We want the band gap of AlN (P4_2/mnm) at 2.31 eV, within 0.07 eV, and need the share of Al replaced by Sc that gets us there. Method: optPBE-vdW, program: VASP 6.6.1. The available settings are limited to 0, 25, 50, 75 and 100 %, and the answer must be sought among these.

At 25 % the first run comes out at 3.08 eV.
Above target. A second run at 75 % should show the direction. It gives 2.32 eV.
This falls within the tolerance of the target, and the search ends after two runs.